The aim is to find the pressure that brings the band gap of MgF2 (rutile) to 7.94 eV, to within 0.01 eV. Calculations use r2SCAN in the unnamed plane-wave code. Runs can only be done at -2, -1, 0, 3, 7, 15, 30, 50, 75 and 100 GPa.

The first run, at 7 GPa, gives 8.48 eV. Too high so far. To find the right direction, a second run at 50 GPa is made, giving 10.15 eV. From a straight line through the two latest results, the target should lie near −6.9 GPa. The closest setting, −2 GPa, gives 7.92 eV. The target lies between the results at −2 GPa and 7 GPa, so the next run is at 0 GPa. It gives 8.06 eV. The results at −2 GPa and 0 GPa enclose the target, so −1 GPa comes next and yields 7.99 eV. The search ends without a match. Between the neighbouring settings −2 GPa and −1 GPa the results bracket 7.94 eV, but both miss the tolerance. −2 GPa comes closest at 7.92 eV. Interpolating linearly, the target would be reached at about −1.7 GPa.